# Volume per atom and the band gap of CuI (zinc blende)

This search looked for the volume per atom that brought the band gap of CuI (zinc blende) to 1.05 eV, within 0.01 eV, using LDA calculations in VASP. The calculations could be set up only at the following settings: 22.19, 22.882, 25.174, 25.179, 25.483, 25.631, 27 and 27.326 Å³.

The search began at 22.882 Å³, which gave 1.60 eV. The value exceeded the target, and one run alone gave no direction. A run at 25.174 Å³ followed and gave 1.29 eV. From the last two runs, a linear estimate placed the target near 26.948 Å³. The closest setting that could be used was 27 Å³, where the value was 1.08 eV. The straight line through the two latest points met the target at about 27.261 Å³. At 27.326 Å³, the nearest available setting, the result was 1.05 eV. This met the target within the tolerance. In all, four runs were made.